Dependence of the strain normal to the plane of MoP (WC type) on biaxial strain in the (10-10) plane

Calculations with PBE in CP2K are used to find the biaxial strain in the (10-10) plane at which MoP (WC type) has a strain normal to the plane of 1.691 %, within 0.200 %. Runs are restricted to -2, -1, +1 and +2 %.

The initial calculation is performed at −1 % and yields 0.818 %. The value obtained so far is too low. Since a crystal that is stretched in a plane usually gets thinner across it, −2 % was run next, and 1.695 % was obtained. The tolerance is met, and the search is concluded after two runs.